Calculations with PBEsol in VASP 6.6.1, one candidate at a time, are to find which of 11 crystals of space group Pmm2 has a formation energy of -0.3654 eV/atom within 0.0600 eV/atom.

Already known for each candidate is the mean atomic mass, listed as follows.

<table>
<tr><th>candidate</th><th>mean atomic mass (u)</th></tr>
<tr><td>Ti3WSi2Ge2</td><td>66.11</td></tr>
<tr><td>Sc7GaN8</td><td>31.03</td></tr>
<tr><td>TaNb3Sb4</td><td>118.34</td></tr>
<tr><td>In3Ni3Sn2</td><td>94.74</td></tr>
<tr><td>GaIn2AuP4</td><td>77.53</td></tr>
<tr><td>CuAuSb</td><td>127.43</td></tr>
<tr><td>Zr3HfC2N2</td><td>63.02</td></tr>
<tr><td>AlGa5As3P3</td><td>57.77</td></tr>
<tr><td>AgAu2Sn</td><td>155.13</td></tr>
<tr><td>CaMgAsI</td><td>66.55</td></tr>
<tr><td>Nb3AlPtMo3</td><td>98.58</td></tr>
</table>

Among crystals of space group Pmm2, a higher mean atomic mass has mostly come with a higher formation energy in earlier results, which guides the selection. The search starts with Sc7GaN8, which gives -1.5556 eV/atom. The result is too low, which points to a higher mean atomic mass. The next candidate is therefore Nb3AlPtMo3, with a mean atomic mass of 98.58 u, and it gives -0.2535 eV/atom. A straight line through the two latest results suggests a mean atomic mass near 92.77 u. The remaining crystal closest to it is In3Ni3Sn2 (94.74 u), with a result of 0.0314 eV/atom. Contrary to the rule of thumb, In3Ni3Sn2 lies further from the target, which shows that the mean atomic mass does not decide alone. The search continues. Since the result lies above the target, the next candidate should have a lower mean atomic mass. The choice is Ti3WSi2Ge2 (66.11 u), giving -0.4153 eV/atom. This is the crystal in question, and no further candidates need be examined.